**Search over biaxial strain in the (0001) plane for the volume per atom of C (P6_3/mmc)**

Target: a volume per atom of 5.605 Å³ for C (P6_3/mmc), within 0.010 Å³. Setting varied: biaxial strain in the (0001) plane. Method: PBE in ABINIT 10.8.3. Values are available at -0.8, 0, +0.8 and +1.6 %. Other settings have no entries.

At 0 %, the first run gives 5.699 Å³.

The current value is too high. The next setting is -0.8 %, because stretching a crystal usually gives it more volume. The result is 5.609 Å³. The target is met within the tolerance. The search ends after two runs.